For MgCdSn2O6 (R3), we seek the pressure at which the mean nearest-neighbour distance comes to 2.0553 Å within 0.0020 Å, using MACE-MPA-0 calculations in MACE 0.3.16. Calculations are available only at 0, 3, 6 and 9 GPa, so the answer must be chosen from these settings.

The first run, at 6 GPa, gives 2.0658 Å. It is known that pressure usually brings the atoms closer together. The present value is too high, so the search moves to 9 GPa and obtains 2.0561 Å. The target of 2.0553 Å is thereby reached within the tolerance, after two runs in total.